Sought here is the biaxial strain in the (001) plane at which AlCo2CuO4 (C2/m) attains a density of 5.56 g/cm³, within 0.01 g/cm³, as calculated with PBE in VASP 6.6.1. Calculations can only be run at -2, -1, 0, +1 and +2 %.

A first run at 0 % results in 5.50 g/cm³.
It is known that stretching a crystal usually lowers its density. As the current value is too low, the next setting is -2 %, and it gives 5.61 g/cm³.
Drawing a straight line through the last two results puts the target near -1.1 %, so the next run is at -1 %. It gives 5.56 g/cm³.
The target of 5.56 g/cm³ is met within the tolerance, and no further runs are needed.

Listed in the following table are all runs, in the order they were made.

| strain (%) | density (g/cm³) |
|---|---|
| 0 | 5.50 |
| -2 | 5.61 |
| -1 | 5.56 |